Which pressure gives KYSn2O6 (Amm2) a lattice parameter c of 5.7469 Å, within 0.0080 Å? Runs with r2SCAN in VASP are used to find it. Runs are available only at 0, 2.5, 5 and 7.5 GPa.

The first run, at 0 GPa, gives 5.7679 Å. So far the result is too high. Because pressure usually shortens the lattice parameters, the search moved to 2.5 GPa. That run gave 5.7288 Å. The result for 0 GPa lies on one side of 5.7469 Å, and the result for 2.5 GPa lies on the other. No setting lies between 0 GPa and 2.5 GPa. Neither result is close enough. The nearer result belongs to 2.5 GPa and is 5.7288 Å. A linear estimate for the target setting is about 1.3 GPa.